Search among 12 crystals of three elements for one with a volume per atom of 14.70 Å³, with a tolerance of 0.50 Å³. The volume per atom of each candidate is calculated in turn, with PBEsol in the unnamed code.

For guidance, the table gives the known mean atomic mass of every candidate.

```
candidate  structure  mean atomic mass (u)
Be4SO3         P-43m                    15
HfTa5C6        P-3m1                    96
ZnAg3Pt4      I4/mmm                   146
CuAuSn        I4/mmm                   126
Rb2SnI6        Fm-3m                   117
ZrSi5N8         R-3m                    25
NaAlGa        P4/nmm                    40
CaHgH3           R3c                    49
Ni5CuSn6       P-3m1                    89
TiNb2C3        P-3m1                    45
NiIr2Si6      I4/mmm                    68
LuGaO3          R-3c                    59
```

Previous data on crystals of three elements link a higher mean atomic mass to a larger volume per atom in most cases, and that steers which candidate comes next.

A first calculation on LuGaO3 returns 10.71 Å³. The result lies below the target, so the search moves to a higher mean atomic mass. NiIr2Si6, at 68 u, gives 14.48 Å³. That matches the target within tolerance, and the search ends with this crystal.